Find, with PBEsol in VASP 6.6.1, the biaxial strain in the (0001) plane that gives ScInN2 (P3m1) a maximum zone-centre phonon frequency without LO shift of 560 cm⁻¹ within 2 cm⁻¹. The available settings are -3, -2, -1 and 0 %, and no others.

First, at -2 %, the result is 580 cm⁻¹. The value exceeds the target. A second run at -3 %, to find the direction, gives 590 cm⁻¹.

Drawing a straight line through the last two results gives roughly 0.0 %. The closest setting, 0 %, yields 560 cm⁻¹. This lies within the tolerance. Done after three runs.